Runs with PET-OMAD-S in UPET 0.3.1 were carried out on Pd3Pt5Si8 (Pm) to find the pressure that gives a density of 10.78 g/cm³, within 0.01 g/cm³. Calculations can be carried out only at the following settings: 0, 1.5, 3 and 4.5 GPa.

A first run was made at 0 GPa, giving 10.69 g/cm³.

The value obtained so far is too low. Since pressure raises the density, the next run is made with 1.5 GPa, which gives 10.78 g/cm³.

The tolerance is met, so the search is ended here.